**Searching crystals that contain magnesium for a chosen Young's modulus**

Which of 12 crystals that contain magnesium had a Young's modulus of 77.35 GPa, within 6.00 GPa? The Young's modulus was calculated for one candidate at a time with PBE in the unnamed code. The volume per atom of the candidates had been calculated before, and the values appear in the table below.

```
candidate             volume per atom (Å³)
MgZnS2 (P4/mmm)                      17.27
Ca3Mg3N4 (P2/m)                      16.16
Sr2MgMoO6 (Fm-3m)                    12.65
Mg3ZnIn2 (P-62m)                     22.49
Mg3ZnSe3S (R3m)                      25.10
Mg2Zn3CdO6 (P31m)                    12.93
Mg2CdHgSe4 (Pmm2)                    28.50
MgSnPb4Te6 (P-3m1)                   33.54
Na4MgTe2Cl2 (I4/mmm)                 26.41
Mg2SnO4 (Pbam)                       11.51
MgHgS2 (P4/mmm)                      20.02
MgZrTlAg (F-43m)                     21.20
```

This rule held for crystals that contain magnesium in earlier results: those with a larger volume per atom mostly had a lower Young's modulus. It shaped the order of the search.

1. The first candidate was Mg3ZnSe3S, with a Young's modulus of 50.34 GPa.
2. The result fell short, so a crystal with a smaller volume per atom came next. MgZrTlAg, at 21.20 Å³, gave 76.30 GPa.

With that result, the search had found its crystal after two runs.